Question: at which biaxial strain in the (010) plane does the minimum direct gap of NaHO (Pbcm) reach 3.33 eV, within 0.01 eV? Answered with PBEsol calculations in VASP. Runs are limited to -0.75, 0, +0.75 and +1.5 %.

First run at -0.75 %: 3.45 eV. The first run used a setting at one end of the available range, and its value came out too high. Only settings on one side remain, so the next run uses 0 %. It gives 3.40 eV. On a straight line through the last two runs, the target falls at about +1.05 %. The run at +0.75 %, closest to that, gives 3.33 eV. That lies close enough to the target of 3.33 eV, and the search stops here after three runs.